The question was which of 12 crystals that contain arsenic would give a minimum direct gap of 1.74 eV, with a tolerance of 0.09 eV. Candidates were calculated one after the other with r2SCAN+rVV10 in VASP 6.6.1. The crystal structures had been relaxed beforehand with PBE.

The known mean atomic mass of each candidate is given below.

| candidate | structure | mean atomic mass (u) |
|---|---|---|
| NaHgAsS3 | Cc | 66 |
| Al4Ga3As7 | R3m | 60 |
| GaAlAs2 | R3m | 62 |
| GaSb2AsP2 | Cm | 75 |
| Al6Sb2As3P | Cm | 55 |
| GaIn2As2P | I-4m2 | 80 |
| TaAsO4 | Cmcm | 53 |
| Al3GaAs2P2 | Fmm2 | 45 |
| Li3AlMo2As2O14 | P-1 | 28 |
| AlGa2SbAs2 | Cm | 73 |
| BiAsO4 | Cmcm | 58 |
| GaInAsP | Pmm2 | 73 |

Among crystals that contain arsenic, earlier results indicated that the minimum direct gap was mostly smaller where the mean atomic mass was higher. The search was guided by this. The search began with Li3AlMo2As2O14. Its minimum direct gap was calculated as 3.19 eV. Since the value was too high, the next candidate had a higher mean atomic mass. This was Al6Sb2As3P, with a mean atomic mass of 55 u, and it gave 1.32 eV. Because the last result was too low, Al3GaAs2P2, with a lower mean atomic mass of 45 u, was calculated next and gave 1.79 eV. That result matched 1.74 eV within the tolerance, so the search stopped after three runs.